Question: which of 9 crystals of space group P-6m2 has a minimum direct gap of 0.245 eV, within 0.060 eV? The minimum direct gap is calculated for one candidate at a time, with LDA in SIESTA 5.4.2. Structures used here were first relaxed at the PBE+D3(BJ) level.

Candidates with their known mean atomic mass:

| candidate | mean atomic mass (u) |
|---|---|
| WMoS4 | 68.0 |
| AlBN2 | 16.5 |
| MgIn2SiO6 | 37.8 |
| Al2SeS | 41.2 |
| GaAlN2 | 31.2 |
| AlGa2N3 | 34.7 |
| MgHgSe2 | 95.7 |
| AlGaB2N4 | 21.8 |
| AlB5P6 | 22.2 |

Among crystals of space group P-6m2, a higher mean atomic mass mostly goes with a smaller minimum direct gap, according to earlier results. The choice follows this.

1. Run 1 is WMoS4. Result: 1.581 eV.
2. To bring the value down, MgHgSe2 is chosen (mean atomic mass 95.7 u, higher). Result: 0.282 eV.

Match found. The search ends with this crystal.